Finding the strain along [001] under uniaxial stress that gives ZrSn3C4 (P-43m) a chosen minimum direct gap

We want the minimum direct gap of ZrSn3C4 (P-43m) at 3.00 eV, within 0.01 eV. Calculations with HSE06@PBE in GPAW 26.7.0 tell us which strain along [001] under uniaxial stress achieves this. The calculations start from crystal structures that PBEsol has already relaxed. Here the calculation accepts only a few settings, namely 0, +0.5, +1 and +1.5 %.

We start with 0 % and obtain 3.08 eV.
Our first choice is the setting at one end of the range, and the result is too high. Only one side is left to search. We continue with +0.5 %, which gives 3.06 eV.
The last step goes the right way but not far enough, so we move on to +1.5 %. It gives 3.00 eV.
The result matches 3.00 eV within the tolerance, which ends the search.